# Matching a wanted mean nearest-neighbour distance across crystals that contain sulfur

Goal: a mean nearest-neighbour distance of 2.34 Å, within 0.02 Å, among 9 crystals that contain sulfur. Candidates are calculated singly with MACE-MPA-0+D3(BJ) in MACE 0.3.16. For all candidates, the mean atomic mass is known in advance:

\begin{tabular}{lrr}
\hline
candidate & structure & mean atomic mass (u) \\
\hline
In8Te2Se5S & Pm & 100.04 \\
GaInCu2S4 & I-4 & 54.98 \\
ZrHfS6 & Pm & 57.76 \\
ZrSnS4 & Imma & 56.36 \\
CdPbSeS & R3m & 107.66 \\
Zr3Hf4TiS16 & P-3m1 & 64.52 \\
Ti4SN4O & Cm & 29.56 \\
SiS2 & P2\_1/c & 30.74 \\
Cs2S3 & Cmc2\_1 & 72.40 \\
\hline
\end{tabular}

Earlier results hold a useful trend for crystals that contain sulfur. Their mean nearest-neighbour distances mostly rise with their mean atomic masses, so a higher mean atomic mass points to a larger mean nearest-neighbour distance, and this guides the choice.

For the first candidate, SiS2, the result is 2.14 Å. The result is too low. With a higher mean atomic mass of 54.98 u, GaInCu2S4 is next and gives 2.31 Å. Joining the last two results by a straight line gives a mean atomic mass of about 59.26 u. Among those left, ZrHfS6, at 57.76 u, is nearest. Its result is 2.34 Å. This is the crystal sought. It was found after three runs.